We want to find the pressure at which Cs2O (R-3m) has a lattice parameter a of 4.2609 Å, within 0.0050 Å. To find it, we use calculations with PBE+D3, carried out in CP2K. Calculations are available only at the following settings: 0, 0.5, 1 and 1.5 GPa.

The search begins at 1.5 GPa, where the result is 4.1594 Å. The value so far is too low. Since pressure usually shortens the lattice parameters, the next setting should lie on the side this indicates, so we try 0.5 GPa. It gives 4.2220 Å. If we draw a straight line through the last two results, it meets the target near -0.12 GPa. We run at 0 GPa, the closest setting available, and obtain 4.2580 Å. So the answer is 0 GPa, where the value is 4.2580 Å. The search needed three runs.